Using LDA in FLEUR MaX-R8.1, I searched for the biaxial strain in the (0001) plane that brings the maximum atomic spin moment of MnGeN2 (P3m1) to 2.107 μB, within 0.020 μB. I took the crystal structures as relaxed with PBE and did not relax them again. Runs can be done at -2, -1, 0, +1 and +2 % and at no other setting.

My first run was at 0 %. It gave 2.016 μB. The result lies below the target, but one run says nothing about the direction, so I added a run at -2 %. That gave 1.825 μB.

Drawing a straight line through the last two results, I expected the target near +1.0 %. The closest setting I could use was +1 %, which gave 2.096 μB. Since this lies within the tolerance, no further runs were needed. The search took three runs in total.